# Tuning the work function of BeNi (CsCl type) by thickness of a film with (110) faces

This search varies the thickness of a film with (110) faces for BeNi (CsCl type). The target is a work function of 5.197 eV, give or take 0.009 eV. The calculations use r2SCAN in the unnamed code. We can run at 3.7, 5.5, 7.3 and 9.1 Å. No other settings are possible.

The search begins with a run at 7.3 Å, which gives 5.166 eV. The value is below the target. The direction is not yet known, so a second run follows at 3.7 Å. It gives 5.021 eV. The result moved away from the target. Reversing the direction, we run at 9.1 Å and get 5.197 eV. This falls within the tolerance of the target value, 5.197 eV. The search ends after three runs.